Among 15 crystals that contain hafnium, one with a Debye temperature of 699.39 K, within 20.00 K, is sought. Calculations with PET-MAD-S 1.6 in UPET 0.3.1 are run one candidate at a time.

The table below shows the mean nearest-neighbour distance for each candidate. The values come from earlier calculations.

| candidate | structure | mean nearest-neighbour distance (Å) |
|---|---|---|
| HfTiN2 | C2/m | 2.1563 |
| ZrHfB2 | Pmc2_1 | 2.1737 |
| HfWSe4 | Pc | 2.5761 |
| ZrHfN2 | P6_3/mmc | 2.2583 |
| HfSi3Ge2N8 | Cm | 1.8674 |
| HfTa2NbC4 | Cm | 2.2346 |
| ZrHf5CN5 | Cm | 2.2579 |
| ZrHf2TiN4 | Pmm2 | 2.2174 |
| HfTa3C4 | Pm-3m | 2.2487 |
| HfTiSe4 | Pc | 2.5780 |
| Hf2SiSn | P2_1/m | 2.6820 |
| Hf2TiSi3 | P-3m1 | 2.5946 |
| ZrHfTi2N4 | I-4m2 | 2.1722 |
| CsRbHfF6 | P3m1 | 2.2273 |
| Hf2V2CN3 | C2/m | 2.0986 |

We choose candidates using a trend in earlier results for crystals that contain hafnium. In these, the Debye temperature is mostly lower when the mean nearest-neighbour distance is larger.

CsRbHfF6 is the first candidate. It gives 202.26 K.

Too low. A crystal with a smaller mean nearest-neighbour distance is next. HfSi3Ge2N8 has 1.8674 Å and gives 817.32 K.

Since the value is too high, we move to a larger mean nearest-neighbour distance. The candidate is Hf2V2CN3 (2.0986 Å), which gives 555.42 K.

The screening stops here with no hit. By the guiding rule and the data so far, the mean nearest-neighbour distance of the wanted crystal should lie between 1.8674 Å and 2.0986 Å. Among the untried candidates, none has a mean nearest-neighbour distance in this window. The closest value came from HfSi3Ge2N8: 817.32 K.